For CdTe (wurtzite), the strain along [0001] under uniaxial stress is sought at which the band gap equals 1.580 eV to within 0.004 eV. The runs use HSE06 in the unnamed code. Calculations can be done at -1, -0.5, 0, +0.5 and +1 % and at no other setting.

At +1 %, the first run gives 1.496 eV.

A value that is too low at the outermost setting leaves a single direction open. The search therefore continues with +0.5 % and obtains 1.519 eV.

A straight line through the last two runs reaches the target at about −0.83 %. The nearest setting available is −1 %, which gives 1.583 eV.

With this value the target of 1.580 eV is met, and no further run is needed.